Here the question is which of 8 sheets that contain molybdenum gives an energy above the bulk of 0.595 J/m². A deviation of 0.004 J/m² is allowed. The energy above the bulk is calculated candidate by candidate, using PET-MAD-S 1.6+D3(BJ) in UPET.

The table below shows the layer spacing for each candidate. These values come from earlier calculations.

| candidate | form | layer spacing (Å) |
|---|---|---|
| V2MoSiO10 | 2 layers | 4.49 |
| W2MoSe2S4 | 2 layers | 6.30 |
| Li2Mo6P3Cl3 | 2 layers | 7.15 |
| Mo4Se5S3 | 2 layers | 6.49 |
| WMoS4 | 4 layers | 6.15 |
| W3MoS8 | 2 layers | 6.14 |
| WMo2S6 | 2 layers | 6.13 |
| NbReMoS6 | 3 layers | 6.11 |

Among sheets that contain molybdenum, a larger layer spacing mostly goes with a lower energy above the bulk. Earlier results show this. We use it to pick the next candidate.

1. First comes Mo4Se5S3. Its result is 0.447 J/m².
2. The result is below the target. A crystal with a smaller layer spacing is needed. NbReMoS6 has a layer spacing of 6.11 Å, and it gives 0.495 J/m².
3. This lies below the target. A smaller layer spacing should help. V2MoSiO10 is taken next, with a layer spacing of 4.49 Å. The result is 0.597 J/m².

This crystal meets the target of 0.595 J/m². The search is complete.